Question: at which strain along [100] under uniaxial stress does the transverse strain of FeNi (P4/mmm) reach -0.732 %, within 0.070 %? Calculations with TPSS in VASP answer it. Settings are limited to -3, -1.5, +1.5 and +3 %.

The search starts at +1.5 %, which gives -0.362 %. The current result is too high. This points to +3 %, because a crystal that is stretched in one direction usually shrinks across it, and the run at +3 % gives -0.733 %. That is close enough to the target of -0.732 %, and the search stops after two runs.